We searched for the pressure that gave Ba2ZrTiO6 (P4/mmm) a lattice parameter c of 7.8998 Å, within 0.0100 Å. The calculations used rigid-ion Morse in LAMMPS 22 Jul 2025. Runs were possible only at 0, 4, 8, 12 and 16 GPa.

We started at 0 GPa. The result was 8.0544 Å. Pressure usually shortens the lattice parameters. The value so far was too high, so this fixed the side to search. We ran 8 GPa and obtained 7.9443 Å. We drew a straight line through the last two results. It hit the target near 11.2 GPa. We ran the closest setting, 12 GPa, and got 7.8959 Å. This was within the tolerance. The search stopped.